I ask at which share of Mo replaced by W the mean nearest-neighbour distance of AlMo4S8 (F-43m) reaches 2.332 Å, within 0.001 Å, and answer it with SevenNet-l3i5 calculations in SevenNet 0.13.0. For this question I am restricted to runs at 0, 25, 50, 75 and 100 %.

I start at 100 % and obtain 2.345 Å. I began at an extreme setting, and the value came out too high. That leaves the settings on a single side, and of these I take 75 % next. The result is 2.338 Å.

From the last two runs, a straight line points to about 54 %. At 50 %, the nearest available setting, the result is 2.332 Å. The result falls inside the tolerance, and I stop the search at this point.